Among 13 films that contain tellurium, one with a work function of 4.69 eV is wanted. Results within 0.07 eV count as a match. The work function comes from PBEsol calculations in the unnamed code, done for one candidate after another. The table below lists the mean nearest-neighbour distance of each candidate. These values come from earlier calculations.

\begin{tabular}{lrrr}
\hline
candidate & crystal structure & film & mean nearest-neighbour distance (Å) \\
\hline
La3PTe2(110) & I4/mmm & 12.7 Å & 2.945 \\
SnSb2Te2S2(10-11) & R-3m & 3.5 Å & 2.662 \\
Cu3SbTe4(100) & I-42m & 9.0 Å & 2.536 \\
YbPbTe2(001) & – & 12 Å, Pb at the surface & 3.075 \\
Cu2GeTeS2(100) & Imm2 & 5.9 Å & 2.274 \\
Co3Te4Se2(010) & – & 9 Å, Se at the surface & 2.431 \\
Sn3Te2S(10-10) & P-3m1 & 11.2 Å & 2.885 \\
TiZnTe4(100) & P2/m & 17.7 Å & 2.713 \\
Y5AuTe4(001) & – & 9 Å, Y at the surface & 2.916 \\
La2SbTe3(100) & P4/nmm & 11.1 Å & 3.143 \\
Te11Se(001) & C2 & 17.7 Å & 2.871 \\
BaMo3Te3(0001) & P6\_3/m & 11.4 Å & 2.792 \\
Mn2TeSe(11-20) & R3m & 6.3 Å & 2.506 \\
\hline
\end{tabular}

Among films that contain tellurium, a larger mean nearest-neighbour distance mostly goes with a smaller work function. This is known from earlier results. It helps us choose the next candidate. The first crystal to be calculated is TiZnTe4(100). It gives 5.08 eV. This result is too high. So the next candidate should have a larger mean nearest-neighbour distance. I chose Te11Se(001), with a mean nearest-neighbour distance of 2.871 Å. It gives 4.79 eV. From the last two results, a straight line points to a mean nearest-neighbour distance near 2.925 Å. Among those left, Y5AuTe4(001) has the closest value, 2.916 Å. The calculation gives 3.21 eV. The result falls short of the target. The next crystal needs a smaller mean nearest-neighbour distance. Sn3Te2S(10-10) fits this with 2.885 Å. Its result is 4.35 eV. After four runs, no matching crystal was found. The search rule and the earlier results set the expected mean nearest-neighbour distance between 2.871 Å and 2.885 Å. However, no untried candidate has a mean nearest-neighbour distance in this interval. The nearest result belongs to Te11Se(001), with a value of 4.79 eV.